The question is at which biaxial strain in the (010) plane the mean nearest-neighbour distance of ZrNiGe2 (Pmn2_1) reaches 2.498 Å, within 0.002 Å. We answer it with MACE-MPA-0 calculations in MACE. The available runs are at -2, -1, 0, +1 and +2 % only.

Starting from 0 %, we obtain 2.486 Å. The current value is too low, and stretching a crystal usually moves its atoms apart. So the next run uses +1 %. The result is 2.492 Å. From the last two runs, a straight line gives about +2.0 %. Closest available is +2 %, which gives 2.499 Å. That is within the tolerance, so the search stops here.